### Adjusting the strain along [010] under uniaxial stress to obtain a target uniaxial stress for Mo4Se5S3 (Cm)

We searched for the strain along [010] under uniaxial stress that brought the uniaxial stress of Mo4Se5S3 (Cm) to -0.759 GPa, within 0.200 GPa, using PET-MAD-S 1.6+D3(BJ) calculations performed with UPET. The grid of settings comprised -1, -0.5, +0.5 and +1 % only.

The first run, at -1 %, gave -1.641 GPa.

Because more stretching needs more tensile stress, and the result up to that point was too low, -0.5 % was chosen next. It gave -0.767 GPa. With this result inside the tolerance, the search ended.